Calculations in VASP with PBEsol are used here. They should find the share of Si replaced by In at which PtSi (Pnma) reaches a distance to the site's neighbours of 2.6850 Å, within 0.0300 Å. Only a limited set of settings is available. It consists of 0, 6.25, 12.5 and 25 %.

The search begins at 12.5 %, with a result of 2.7433 Å. Above target. To learn which way to move, a second run is made at 25 %. It gives 2.7611 Å. Wrong direction. We turn around and try 0 %, which gives 2.6026 Å. One side of the target is at 0 %, the other at 12.5 %. The run at 6.25 %, between them, gives 2.7412 Å. Between 0 % and 6.25 % lies the target, 2.6850 Å. These two settings are neighbours. Yet neither result is within the tolerance. The nearer one is 6.25 %, giving 2.7412 Å. Drawing a straight line between them, the target is reached at about 3.7 %.

The table below lists every run described above, in the order in which it was made.

```
share replaced (%)	mean distance to neighbours (Å)
12.5	2.7433
25	2.7611
0	2.6026
6.25	2.7412
```